This search looks for a minimum direct gap of 1.51 eV, within 0.10 eV, among 12 crystals that contain scandium. Each candidate is calculated in turn with r2SCAN in VASP 6.6.1. Previous calculations provide the mean nearest-neighbour distance for all candidates. The table below collects them.

```
candidate             mean nearest-neighbour distance (Å)
Sc2AlN3 (I4/mmm)                                     2.09
Y3Sc2GaN6 (P3m1)                                     2.31
Sc3Si2N3O4 (I-4m2)                                   1.91
ScZn2Al3O8 (Cm)                                      1.90
Mg2Sc3GaO8 (R-3m)                                    2.02
ScTaO4 (P2/c)                                        1.96
ScPdP (half-Heusler)                                 2.59
YSc2InN4 (I4/mmm)                                    2.31
LuScAl2S6 (P2_1/c)                                   2.36
LaSc3Se6 (Imm2)                                      2.68
Sc3AlN4 (P-43m)                                      2.00
Sc2TeS2 (Immm)                                       2.64
```

Among crystals that contain scandium, those with a larger mean nearest-neighbour distance mostly have a smaller minimum direct gap, according to earlier results. The search uses this trend.

We start with ScPdP, which gives 1.23 eV. The value lies below the target, so we move to a smaller mean nearest-neighbour distance. LuScAl2S6 has 2.36 Å and gives 1.47 eV. With this result inside the tolerance, the search identifies this crystal and stops.